**Which of the crystals that contain platinum has the wanted Young's modulus**

This part records a search among 13 crystals that contain platinum for a Young's modulus of 87.4 GPa, within 4.0 GPa. Each candidate was calculated on its own with SevenNet-l3i5 in SevenNet 0.13.0.

Earlier calculations give the volume per atom for all candidates. I list them below.

| candidate | structure | volume per atom (Å³) |
|---|---|---|
| Co2Pt3Si10 | I4/mmm | 14.70 |
| Cs4PtIrF12 | P-3m1 | 20.14 |
| MgPtSb | half-Heusler | 21.42 |
| Fe2Pd3Pt3 | Fmm2 | 14.68 |
| Co2Pt2Si3Ge | Pm | 13.76 |
| Ni3PtSi2Pb2 | Pm | 16.62 |
| Hf2NiPtSi2 | P2_1/m | 15.49 |
| Pt3Pb | Cu3Au type | 17.67 |
| NbPt8 | I4/mmm | 15.94 |
| Pd3PtGe2Sn2 | Pm | 18.43 |
| Co9PdPt2 | P4/mmm | 12.21 |
| NiPdPt2 | Pmmm | 14.52 |
| CoPtIr2Si4 | Pm | 14.14 |

The choice of candidates follows earlier results for crystals that contain platinum: there, those whose volume per atom is larger mostly have a Young's modulus that is lower. The search began with Hf2NiPtSi2, which gave a Young's modulus of 159.6 GPa. Since the result was too high, the next candidate needed a larger volume per atom. I chose Pd3PtGe2Sn2, with 18.43 Å³, and got 57.5 GPa. Following a straight line through the last two results leads to a volume per atom of about 17.57 Å³. I ran Pt3Pb, the nearest remaining candidate at 17.67 Å³, and obtained 107.4 GPa. After three runs, I stopped the search without a match. Judging from the results so far and the rule that guided the search, the wanted crystal should have a volume per atom between 17.67 Å³ and 18.43 Å³, but none of the untried candidates lies in that range. The closest result was that of Pt3Pb, at 107.4 GPa.